Here the goal is a volume per atom of 9.19 Å³ for As3H5O10 (P-1), to within 0.06 Å³, by adjusting the share of As replaced by P. I did the calculations with rev-vdW-DF2 in VASP. The only settings I can do runs at are 0, 33.3, 66.7 and 100 %.

My first run was at 66.7 %, which gives 9.69 Å³. This is above the target, but one run isn't enough to know where to go, so the second run was at 33.3 %, giving 9.74 Å³. Wrong direction. Going to 100 %, on the other side, gives 9.16 Å³. That meets the target within the tolerance, after three runs. An interpolation between the runs puts the exact value of 9.19 Å³ at about 98.1 %.